At which strain along [001] under uniaxial stress does the uniaxial stress of HfO2 (P4_2/nmc) reach 3.513 GPa, within 0.700 GPa? Calculations with PBEsol in VASP answer this. Only the values -2, -1, +1 and +2 % can be sampled in the calculations.

At -1 %, the first run gives -3.458 GPa. The value so far is too low. We know that more stretching needs more tensile stress. The next run therefore used +1 %. It gave 3.057 GPa. The value is within the tolerance. No further runs are needed. The search took two runs.